We now ask which of 10 crystals that contain fluorine has a minimum direct gap of 5.1 eV, within 0.3 eV. The minimum direct gap is calculated with PBE in FLEUR MaX-R8.1, one candidate at a time. The crystal structures were not relaxed with the same method. That step had already been done with PBEsol.

For every candidate the mean atomic mass is known in advance, as listed below.

```
candidate	mean atomic mass (u)
K3TeF (Pm-3m)	53
KF (rock salt)	29
Cs2NaF3 (P-3m1)	58
LiPF6 (R-3)	19
K2NaAlF6 (Fm-3m)	24
AlAuF4 (Cmmm)	50
BaAuTeF (P4/nmm)	120
SrClF (P4/nmm)	47
Mg3HgF8 (Pmmm)	35
CsMgF3 (cubic perovskite)	43
```

For crystals that contain fluorine, earlier results suggest a simple trend: the mean atomic mass and the minimum direct gap tend to move in opposite directions, so a higher mean atomic mass mostly means a smaller minimum direct gap. We let this trend guide the search.

We start the search with LiPF6 and obtain 8.0 eV. This is too high, so we turn to a crystal with a higher mean atomic mass: AlAuF4, whose mean atomic mass is 50 u. It gives 0.8 eV. The last two results give a linear estimate. The target should lie at a mean atomic mass of about 31 u. Among those left, KF is closest at 29 u. It yields 6.3 eV. A linear estimate gives a mean atomic mass of about 34 u. Among the remaining candidates, Mg3HgF8 comes closest at 35 u. It gives 3.1 eV. So the search ends without a match. Taking the results so far together with the rule that guided the search, the crystal we want should have a mean atomic mass between 29 u and 35 u, yet none of the candidates we have not tried falls in that range. The closest we came was KF, at 6.3 eV.